The question is which pressure gives MnTe (NiAs type) a maximum atomic spin moment of 3.928 μB, to within 0.020 μB, and it is answered by vdW-DF calculations in SIESTA 5.4.2. All structures had been relaxed with PBEsol before the properties were calculated with a different method. Calculations are available only at 0, 0.5, 1 and 2 GPa, so the answer has to be chosen from among these settings.

Starting at 0.5 GPa, the result is 3.999 μB.

This is too high, and with a single run it is not clear which way to go, so a second run is made at 0 GPa. It gives 4.036 μB.

A linear estimate based on the last two runs gives about 1.46 GPa. The nearest possible setting, 1 GPa, yields 3.959 μB.

The last step went the right way but not far enough, so the next run is at 2 GPa, further on. It gives 3.871 μB.

The target of 3.928 μB lies between the results for 1 GPa and 2 GPa, which are neighbouring settings, yet neither result is within the tolerance. The closer of the two is 1 GPa, with 3.959 μB, and a straight line between the two results reaches the target at about 1.35 GPa.